A survey of crystals of 5 elements for a chosen volume per atom

The aim is to identify one of 11 crystals of 5 elements with a volume per atom of 11.563 Å³, accurate to 0.500 Å³, and PET-OMat-S calculations in UPET 0.3.1 are carried out candidate by candidate.

Listed below is the known mean atomic mass of each candidate crystal.

```
candidate             mean atomic mass (u)
YSc3AlInN6 (Cm)                      37.47
Hf2CoNi2PtSi4 (Cm)                   84.07
MnAl5Co2CuPt (Pm)                    56.63
HfMn3Fe3Si5Ge (P1)                   55.68
Al3Ga2InTe4S4 (Pm)                   69.56
NaLiTaNbO6 (R3)                      39.98
NaLiMg2Pd2H6 (P-3m1)                 24.79
YScAlGaN4 (Pm)                       35.82
TaNbSbAs2P (Cm)                      96.07
Tl2CuAgSn4P8 (C2)                    81.43
Sc2GaInCd2O8 (C2/m)                  44.80
```

The choice of candidates was guided by earlier results for crystals of 5 elements, in which a higher mean atomic mass is mostly accompanied by a larger volume per atom.

Sc2GaInCd2O8 is taken as the first candidate and yields 13.336 Å³. As the result exceeds the target, the search turns to a crystal with a lower mean atomic mass, namely YSc3AlInN6 (37.47 u), and obtains 11.936 Å³. This value matches the target of 11.563 Å³ within the tolerance, so this crystal is the one sought.